The task is to identify which of 12 crystals that contain boron has a density of 4.234 g/cm³, within 0.400 g/cm³. The density is calculated with PBE in VASP, one candidate at a time. Known values of the mean atomic mass are listed for each candidate in the table below.

\begin{tabular}{lrr}
\hline
candidate & structure & mean atomic mass (u) \\
\hline
Ti6Si2B & P-62m & 39.4 \\
In3B2Sb4P & R3m & 88.4 \\
AlBSbAs & Pmm2 & 58.6 \\
AlGaBP3 & C222\_1 & 33.4 \\
Ir2MoB4 & Immm & 74.8 \\
Gd3AlB & Pm-3m & 101.9 \\
BAs & NiAs type & 42.9 \\
YB6 & Pm-3m & 22.0 \\
RuB2 & Pmmn & 40.9 \\
Al6GaBN8 & Cm & 22.2 \\
B5AsP2N2 & Cm & 21.9 \\
ScVIr6B & F-43m & 140.0 \\
\hline
\end{tabular}

For crystals that contain boron, earlier results indicate that the density is mostly higher where the mean atomic mass is higher. This trend is used to choose the next candidate.

Starting with Ir2MoB4, one obtains a density of 12.831 g/cm³. The value is above the target. A lower mean atomic mass is therefore sought, and B5AsP2N2 (21.9 u) is calculated next, giving 3.778 g/cm³. The last two results, joined by a straight line, point to a mean atomic mass of about 24.6 u. Calculation for the nearest remaining candidate, Al6GaBN8 with 22.2 u, returns 3.622 g/cm³. The value obtained for Al6GaBN8 runs counter to the rule of thumb and lies further from the target. Other influences besides the mean atomic mass are thus at work, and the search goes on. Since the result is too low, the search moves to a higher mean atomic mass. The candidate AlGaBP3, whose mean atomic mass is 33.4 u, gives 3.204 g/cm³. The result for AlGaBP3 moved away from the target, contrary to the rule of thumb. The mean atomic mass is evidently not the only factor, and the search continues. Since the result is too low, the search moves to a higher mean atomic mass. The candidate BAs, whose mean atomic mass is 42.9 u, gives 5.658 g/cm³. A linear estimate from the two latest results gives a mean atomic mass of approximately 37.4 u. Of the candidates not yet calculated, Ti6Si2B lies nearest at 39.4 u, and it yields 4.446 g/cm³. Accordingly, this is the crystal sought, and the search is concluded.